## Adjusting the biaxial strain in the (001) plane until WMoO6 (Amm2) has the required volume per atom

Which biaxial strain in the (001) plane puts the volume per atom of WMoO6 (Amm2) at 13.70 Å³, within 0.03 Å³? Calculations with PBEsol in the unnamed code settle it. Runs are only available at -2, -1, 0, +1 and +2 %.

At 0 % the result is 13.99 Å³. Stretching a crystal usually gives it more volume. With the current value too high, that points to -2 %, and the run there gives 13.72 Å³. That meets the target of 13.70 Å³ within the tolerance, so no further runs are needed.